Which of 14 lead-doped crystals has a change in volume per atom of 2.9 %, within 0.2 %? To answer this, we calculate the change in volume per atom with SevenNet-l3i5+D3(BJ) in SevenNet 0.13.0, one candidate at a time. Each candidate's distance to the site's neighbours has been calculated before, and the values are summarised below.

| candidate | crystal structure | defect | mean distance to neighbours (Å) |
|---|---|---|---|
| AlGaInAs3 | P3m1 | Pb-doped, cell of 24 atoms | 2.72 |
| LiCoO2 | R-3m | Pb-doped, +2% biaxial strain in the (0001) plane, cell of 52 atoms | 2.17 |
| Ga3InSe4 | P3m1 | Pb-doped, cell of 32 atoms | 2.77 |
| Al2Ru | Fddd | Pb-doped, cell of 48 atoms | 2.73 |
| In2AsP | R3m | Pb-doped, cell of 28 atoms | 2.73 |
| GaAlN2 | R3m | Pb-doped, cell of 28 atoms | 2.21 |
| Al5As3P2 | R3m | Pb-doped, cell of 30 atoms | 2.68 |
| Sb2Te2Se | R3m | Pb-doped, cell of 35 atoms | 3.10 |
| ZrCoBi | half-Heusler | Pb-doped, cell of 24 atoms | 2.69 |
| AlInO3 | R32 | Pb-doped, cell of 40 atoms | 2.30 |
| Ga2AsP | R3m | Pb-doped, cell of 28 atoms | 2.67 |
| GaCo3SnS2 | R-3m | Pb-doped, cell of 28 atoms | 2.82 |
| ScInN2 | P3m1 | Pb-doped, cell of 36 atoms | 2.26 |
| Ag3SbS3 | R3c | Pb-doped, cell of 28 atoms | 2.73 |

In earlier results for lead-doped crystals, the distance to the site's neighbours and the change in volume per atom have mostly moved in opposite directions, so that a larger distance to the site's neighbours usually means a smaller change in volume per atom. We follow this pattern when choosing the next candidate.

The first candidate is Pb-doped LiCoO2, with a change in volume per atom of 4.6 %.

This is too high, so a crystal with a larger distance to the site's neighbours comes next: Pb-doped AlInO3, with 2.30 Å. It gives 3.7 %.

Too high. Pb-doped Ga2AsP, with a larger distance to the site's neighbours of 2.67 Å, comes next. It yields 2.8 %.

This matches the target within the tolerance, so this crystal is the one we were looking for.